Search over biaxial strain in the (001) plane for a target mean nearest-neighbour distance of TiCd (P4/nmm)

Calculations (PET-MAD-S 1.6, UPET 0.3.1) are used to find at which biaxial strain in the (001) plane the mean nearest-neighbour distance of TiCd (P4/nmm) equals 2.899 Å, to within 0.003 Å. Only the settings 0, +1, +2 and +3 % are available for calculation.

At 0 %, 2.865 Å is obtained.

Result so far: too low. It is known that stretching a crystal usually moves its atoms apart. Accordingly, +2 % was run next and gave 2.901 Å.

This meets the target of 2.899 Å within the tolerance. No further runs were made.

The interpolated setting for 2.899 Å is about +1.89 %.